The aim is to find the strain along [010] under uniaxial stress at which the density of NiRuWMo (Pmm2) equals 13.16 g/cm³ to within 0.01 g/cm³. I use r2SCAN calculations carried out with VASP. The settings available to me were -1.6, -0.8, 0, +0.8 and +1.6 %, and I have no results in between.

The initial run at 0 % gives a value of 13.09 g/cm³. At this point my result was too low. It is known that stretching a crystal usually lowers its density, so the next setting I chose was -0.8 %, and it yielded 13.12 g/cm³. A linear estimate from the last two points gives about -1.87 %. I therefore run at -1.6 %, the nearest available setting, and get 13.16 g/cm³. This matches the target of 13.16 g/cm³ within the tolerance, so I stopped the search after three runs.

The runs are summarized below in the order in which they were made.

| strain (%) | density (g/cm³) |
|---|---|
| 0 | 13.09 |
| -0.8 | 13.12 |
| -1.6 | 13.16 |